For GaCuO2 (R-3m), the task is to tune the strain along [0001] under uniaxial stress until the minimum direct gap is 1.68 eV to within 0.01 eV. The calculations were done with LDA in CP2K 2026.2. Runs are limited to 0, +1.2, +2.4 and +3.6 %, and no other settings are available.

I started at 0 % and got 1.78 eV. That first value was too high, and because it came from the setting at the edge of the range, there's just one direction left to try. +2.4 % came next and gave 1.59 eV. Going by a straight line through the previous two points, the target should be near +1.3 %. At +1.2 %, the nearest setting on offer, the result is 1.69 eV. This one is inside the tolerance, which ends the search.